## Searching films with (100) faces for a target ionisation energy

There are 8 films with (100) faces to choose from. We want one with an ionisation energy of 5.445 eV, give or take 0.040 eV. We calculate one candidate at a time with PBE+D4 in VASP. Before these calculations, the structures had been relaxed with a different method, PBEsol.

The following table gives the band gap of every candidate, taken from earlier calculations.

| candidate | crystal structure | film | band gap (eV) |
|---|---|---|---|
| CsLaCdN2(100) | Cmc2_1 | 7.4 Å | 0.30 |
| MgZn2Te3(100) | – | 11 Å, Te at the surface | 2.01 |
| BaAl2Te4(100) | I422 | 4.2 Å | 2.07 |
| Ga3Sb2As(100) | I-4m2 | 8.4 Å | 0.45 |
| BaHCl(100) | P4/nmm | 8.7 Å | 3.59 |
| Al2O3(100) | C2/m | 11.5 Å | 4.43 |
| Mg5Zn10Te9Se6(100) | – | 11 Å, Se at the surface | 1.61 |
| Ga2PN(100) | Pmn2_1 | 3.5 Å | 2.61 |

The choice was guided by earlier results for films with (100) faces. In that group, those with a larger band gap mostly have a higher ionisation energy. For Ga3Sb2As(100), the first candidate, we get 4.522 eV. The value is too low, so the next crystal needs a larger band gap. We try Mg5Zn10Te9Se6(100) (1.61 eV) and get 5.419 eV. This is within the tolerance of the target. So this is the crystal we were looking for.